**Thickness of a film with (11-20) faces as a handle on the electron affinity of MgZnO2 (R3m)**

For MgZnO2 (R3m), the task is to tune the thickness of a film with (11-20) faces until the electron affinity is 3.46 eV to within 0.02 eV. The calculations were done with PBE in SIESTA 5.4.2. We can only run at 4.9, 6.5, 8.2 and 9.8 Å, which means the closest match among those is the best we can report.

The first setting tried is 8.2 Å, which gives 3.38 eV. That's too low, and from one run there's no telling which way to go, so the second run is at 4.9 Å. It gives 3.15 eV.

The value moved away from the target, so 9.8 Å, on the other side, is next. The result is 3.45 eV. That sits within the tolerance of the target, so no further runs are needed. Total: three runs.